We want the density of Nb3VO8 (Cmmm) to equal 5.55 g/cm³, within 0.01 g/cm³. The setting we vary is the strain along [010] under uniaxial stress. Each run is an r2SCAN calculation in the unnamed code. Keep in mind that only a few settings are available. They are -3, -2, -1 and 0 %.

At 0 %, the first calculation yields 5.52 g/cm³.
The current value is too low. Here the physics helps, since stretching a crystal usually lowers its density. The next setting is therefore -1 %. It gives 5.55 g/cm³.
We have hit the target within the tolerance. The search is over.